## Pressure as a control on the lattice parameter c of TaVO5 (Cmcm)

For TaVO5 (Cmcm), the goal is a lattice parameter c of 7.0071 Å within 0.0070 Å, and the pressure that gives it is sought through PBEsol calculations in SIESTA. Only the settings 0, 2, 4 and 6 GPa were available for the runs.

Starting at 0 GPa, the calculation gives 7.0553 Å. With the value too high, the choice of the next setting follows from the fact that pressure usually shortens the lattice parameters. It is 4 GPa, with a result of 6.9614 Å.

According to a straight line through the two latest runs, the target should be met near 2.1 GPa. The nearest setting, 2 GPa, gives 7.0065 Å. This is within the tolerance, and the search ends after three runs.